Which strain along [0001] under uniaxial stress brings the minimum direct gap of ScInCu2O4 (P-31m) to 1.070 eV, within 0.010 eV? PBE calculations in VASP 6.6.1 give the answer. Settings are limited to -1.5, 0, +1.5 and +3 %.

At 0 %, the first run gives 1.231 eV.

The result is too high. To find the direction, a second run is made at +3 %, which gives 1.073 eV. The target, 1.070 eV, is reached within tolerance, so the search ends here after two runs.